Target strain normal to the plane for AlBN2 (Pca2_1): search over biaxial strain in the (001) plane

At which biaxial strain in the (001) plane does the strain normal to the plane of AlBN2 (Pca2_1) reach 2.354 %, within 0.300 %? Calculations with PET-OMAD-S in UPET 0.3.1 answer this. Only the settings -3, -1.5, +1.5 and +3 % are available for runs.

Starting at -1.5 %, the result is 1.316 %. So far the value is too low. Given that a crystal that is stretched in a plane usually gets thinner across it, -3 % is run next and produces 2.512 %. The target is met at -3 %, with 2.512 %. An exact value of 2.354 % would lie at about -2.80 %, by interpolation.